The aim is to find the biaxial strain in the (0001) plane that brings the mean nearest-neighbour distance of Zr2Hf2Ti3N7 (R3m) to 2.177 Å within 0.001 Å, using LDA calculations performed in VASP. The available runs are restricted to the settings -0.75, 0, +0.75 and +1.5 %.

The first run, at 0 %, gives 2.170 Å. As the current value is too low and stretching a crystal usually moves its atoms apart, the search moves to +1.5 %. The result there is 2.183 Å. Drawing a straight line through the two most recent results gives about +0.81 % for the target. The run at +0.75 %, the nearest available setting, gives 2.177 Å. The result agrees with the target of 2.177 Å within the tolerance, so no further run is needed.